Finding the biaxial strain in the (001) plane that gives Cs2AlGaS4 (C2) the wanted density

The goal is a density of 3.177 g/cm³ for Cs2AlGaS4 (C2), within 0.010 g/cm³. We change the biaxial strain in the (001) plane and calculate the density with MS2, using GPAW. Only the settings -2.4, -1.2, 0, +1.2 and +2.4 % can be used for the runs.

Run 1 is at 0 %. We get 3.237 g/cm³. With +2.4 % we get 3.117 g/cm³. We chose this setting because the last value was too high and stretching a crystal usually lowers its density. A straight line through the last two points crosses the target near +1.2 %. The closest setting we can run is +1.2 %. It gives 3.176 g/cm³. This is within the tolerance, so the search ends.

The table below lists all runs in the order in which they were made.

| strain (%) | density (g/cm³) |
|---|---|
| 0 | 3.237 |
| 2.4 | 3.117 |
| 1.2 | 3.176 |